The search covers 13 crystals that contain rubidium. The goal is a formation energy within 0.100 eV/atom of -2.463 eV/atom, computed with PBE+U in VASP for one candidate after another. The volume per atom of every candidate is known from earlier calculations and listed below.

| candidate | volume per atom (Å³) |
|---|---|
| RbFeAg2O3 (Pnma) | 16.27 |
| Rb2CoCuF6 (C2/m) | 15.24 |
| RbGdHgSe3 (Cmcm) | 31.74 |
| CsRbCo2F8 (P4/nmm) | 16.44 |
| RbZrNiF7 (Cmcm) | 15.10 |
| RbKFe2F8 (Pmmn) | 15.58 |
| Rb2Co2Si2O7 (P-31m) | 12.26 |
| Rb2EuTl7 (Cmcm) | 36.21 |
| RbEu2Nb3O10 (P4/mmm) | 15.40 |
| Rb3MnGe2O7 (C2/c) | 19.39 |
| RbAlCoF6 (Imma) | 14.75 |
| Rb2EuIn7 (Cmcm) | 32.30 |
| Rb2KCrO3 (P2_1/c) | 20.65 |

Earlier calculations on crystals that contain rubidium show volumes per atom and formation energies rising mostly together: a larger volume per atom tends to come with a higher formation energy. The search relies on this.

1. The search starts with RbGdHgSe3, which yields -1.443 eV/atom.
2. The value is too high. Moving to a smaller volume per atom, we take Rb2KCrO3, whose volume per atom is 20.65 Å³, and obtain -1.706 eV/atom.
3. Since the value exceeds the target, we pick Rb2CoCuF6, with a smaller volume per atom of 15.24 Å³. Its result is -2.485 eV/atom.

That matches the target of -2.463 eV/atom, and the search among the crystals stops here.